The aim here is to find the biaxial strain in the (0001) plane at which Mo2TeSe2S (P3m1) has a band gap of 0.30 eV, within 0.02 eV. The band gap was calculated with PBEsol in FLEUR. Before these calculations, the structures were relaxed with a different method, PBE+D3(BJ). Only the settings -1.6, -0.8, 0, +0.8 and +1.6 % are accessible in these calculations.

At 0 %, the first calculation yields 0.43 eV. This lies above the target. To learn in which direction the value changes, a second run was made at +1.6 %, giving 0.16 eV. The linear estimate based on the last two runs is about +0.77 %. At +0.8 %, the nearest setting available, the result is 0.29 eV. That result lies within the tolerance, so the search stops after three runs.